At which strain along [110] under uniaxial stress does the mean nearest-neighbour distance of Al2CoO4 (spinel) reach 1.8983 Å, within 0.0008 Å? We answer this with LDA calculations in VASP 6.6.1. Only the settings -3.6, -2.4, -1.2 and 0 % can be computed, and the search is restricted to them.

Starting from -3.6 %, the calculation returns 1.8877 Å. So far the result is too low. It is known that stretching a crystal usually moves its atoms apart. This points to -2.4 % as the next setting, which yields 1.8925 Å.

A straight line through the last two runs reaches the target at about -1.0 %. The nearest available setting is -1.2 %, which gives 1.8978 Å. With this, the target is met and the search is complete.